**Finding a crystal with a wanted longitudinal speed of sound among crystals that contain nitrogen**

Using PET-OMAD-S in UPET, we calculate the longitudinal speed of sound of 13 crystals that contain nitrogen one at a time until we find one at 4.5 km/s, within 0.2 km/s. For each candidate we already know the mean atomic mass, as shown below.

| candidate | structure | mean atomic mass (u) |
|---|---|---|
| Ti2VMoN2 | Imm2 | 45 |
| Al2In4PN5 | Cm | 51 |
| Ca3SbN | Pm-3m | 51 |
| ScAl3N4 | Pm-3m | 23 |
| Ga3In2As3N2 | Imm2 | 69 |
| Ta3MoN4 | P-6m2 | 87 |
| ScAlN2 | C2/m | 25 |
| TiN | rock salt | 31 |
| AlGa3In2N6 | P3m1 | 46 |
| Al2GaP2N | Imm2 | 33 |
| TaW5CN5 | P3m1 | 99 |
| HfNbCN | P4/mmm | 74 |
| Sc5InN6 | P-3m1 | 35 |

A useful guide comes from earlier results for crystals that contain nitrogen: where the mean atomic mass is higher, the longitudinal speed of sound is mostly lower.

We started with Sc5InN6, which gives 8.5 km/s. Since the value is too high, we picked Ta3MoN4, which has a higher mean atomic mass of 87 u. The result is 6.5 km/s. The target lies lower, so we went to a crystal with a higher mean atomic mass: TaW5CN5, at 99 u, which gives 4.5 km/s. This time the result is within the tolerance: TaW5CN5 has 4.5 km/s, found after three runs.